Controlling the lattice parameter a of CoSi (P2_13) with the share of Si replaced by Ge

The task is to find the share of Si replaced by Ge that gives CoSi (P2_13) a lattice parameter a of 4.488 Å within 0.010 Å. Each run is an r2SCAN calculation in the unnamed code. Only 0, 25, 50, 75 and 100 % are available as settings for the runs.

I started at 0 %, which gives 4.383 Å. The opening run was at the limit of the settings and gave too low a value. All other settings are therefore on the same side, and 50 % came next. It returned 4.482 Å. This is close enough to 4.488 Å, and the search ends after two runs.